Search of films with (11-20) faces that contain sulfur for a given ionisation energy

Target: an ionisation energy of 5.44 eV within 0.07 eV, among 14 films with (11-20) faces that contain sulfur. Each candidate is calculated in turn with PBE in the unnamed plane-wave code. Earlier calculations give the following values of mean nearest-neighbour distance for the candidates:

```
candidate	crystal structure	film	mean nearest-neighbour distance (Å)
CuInS2(11-20)	P6_3/mmc	7.9 Å	2.2543
CdHgS2(11-20)	R3m	8.4 Å	2.5054
Hg3TeS2(11-20)	P3m1	6.6 Å	2.5857
ZnHg4S5(11-20)	R3m	6.2 Å	2.4499
SnPbSeS(11-20)	R3m	6.4 Å	2.6555
RbLuSO(11-20)	R3m	3.7 Å	2.3758
CdHgSeS(11-20)	P3m1	8.6 Å	2.5579
Cd2Hg2SeS3(11-20)	P3m1	4.3 Å	2.4860
Ga2S3(11-20)	R-3c	6.2 Å	2.3140
Zn3Cd2Te2S3(11-20)	R3m	6.3 Å	2.4534
Zn3CdS4(11-20)	P3m1	7.8 Å	2.3225
Cd5SeS4(11-20)	R3m	6.3 Å	2.5196
ZnHg2SeS2(11-20)	P3m1	10.4 Å	2.4640
Pb4SeS3(11-20)	R-3m	6.4 Å	2.7695
```

The choice is guided by earlier results for films with (11-20) faces that contain sulfur: where the mean nearest-neighbour distance is larger, the ionisation energy is mostly lower. The first candidate is Pb4SeS3(11-20), with an ionisation energy of 4.29 eV. This is too low, so a crystal with a smaller mean nearest-neighbour distance comes next: CdHgS2(11-20), with 2.5054 Å. It gives 5.82 eV. The last two results, joined by a straight line, reach the target at a mean nearest-neighbour distance of about 2.5710 Å. Of the remaining crystals, CdHgSeS(11-20) with 2.5579 Å is closest. It gives 5.75 eV. This is too high, so a crystal with a larger mean nearest-neighbour distance comes next: SnPbSeS(11-20), with 2.6555 Å. It gives 4.38 eV. A straight line through the last two results puts the target at a mean nearest-neighbour distance of about 2.5800 Å. Of those left, Hg3TeS2(11-20) comes nearest (2.5857 Å) and gives 5.40 eV. With the result inside the tolerance of the target, this crystal is the one sought. The search took five runs.